Searching crystals of space group P4/nmm that contain nitrogen for a given density

We have 11 crystals of space group P4/nmm that contain nitrogen and want the one whose density is 12.627 g/cm³, give or take 0.200 g/cm³. Using PET-MAD-S 1.6 in UPET, we compute the density candidate by candidate. The table below gives the mean atomic mass of each candidate, which is known beforehand.

| candidate | mean atomic mass (u) |
|---|---|
| SrRuN2 | 54.18 |
| SrSnN2 | 58.59 |
| ScInN2 | 46.95 |
| VWN | 82.93 |
| NbAlN | 44.63 |
| ZrWN | 96.36 |
| SrZnNF | 46.50 |
| ZrHfN2 | 74.43 |
| LiZnN | 28.78 |
| SrGeN2 | 47.07 |
| HfInN2 | 80.33 |

Earlier results for crystals of space group P4/nmm that contain nitrogen show that those with a higher mean atomic mass mostly have a higher density. We use this to guide the choice.

1. First up is SrZnNF, with a density of 5.420 g/cm³.
2. That is too low, so next we take a crystal with a higher mean atomic mass: VWN, whose mean atomic mass is 82.93 u. It gives 12.534 g/cm³.

That matches 12.627 g/cm³ within the tolerance, so this crystal is our answer.